# Finding the volume per atom at which W (fcc) reaches a target pressure

To find the volume per atom that gives W (fcc) a pressure of 2 GPa (within 2 GPa), I ran a series of HSE06 calculations in VASP 6.6.1. Runs can be set up at 15.727, 16.062, 16.396 and 17.4 Å³, but not at any setting other than these.

A first run at 15.727 Å³ comes out at 10 GPa. Here it helps to recall that a smaller volume means a higher pressure. The value is currently too high, so the next run uses 16.396 Å³ and gives -4 GPa. Fitting a straight line to the last two runs gives roughly 16.11 Å³. Taking the nearest available setting, 16.062 Å³, the result is 3 GPa. This result is close enough to 2 GPa, and the search ends after three runs.